# Determination of the share of Na replaced by Li at which NaCNO (R3m) attains a specified mean nearest-neighbour distance

At what share of Na replaced by Li does the mean nearest-neighbour distance of NaCNO (R3m) reach 1.48 Å, within 0.01 Å? Calculations with MACE-MPA-0+D3(BJ) in MACE are used to answer this. Calculations are available at the following settings only: 0, 33.3, 66.7 and 100 %.

At 66.7 %, the starting point, the result is 1.46 Å. The result lies below the target. To learn which way to go, a second calculation is made at 100 %, giving 1.45 Å. A linear estimate from the last two results places the target near 0 %. The closest setting that can be used is 0 %, which yields 1.51 Å. Since the results at 0 % and 66.7 % bracket the target, 33.3 %, which lies between the two, is tried next and gives 1.49 Å. The result meets the target within the tolerance, and the search stops here, after four runs.